Using LAMMPS with Stillinger-Weber, we determined which biaxial strain in the (0001) plane brings the volume per atom of CdS (wurtzite) to 25.380 Å³, allowing a deviation of 0.080 Å³. Runs are available at 0, +1, +2 and +3 % and at no other settings.

At 0 %, the calculated value is 24.833 Å³. The value obtained so far is too low. Since stretching a crystal usually gives it more volume, the next run was made at +2 %, which gives 25.584 Å³.

A straight line through the last two runs reaches the target at about +1.5 %. The nearest available setting is +1 %, which gives 25.209 Å³. Settings +1 % and +2 % are adjacent among those available, and the target of 25.380 Å³ lies between their results, yet neither result falls within the tolerance. The closer of the two is +1 %, with 25.209 Å³. A linear interpolation between the two results reaches the target at about +1.5 %.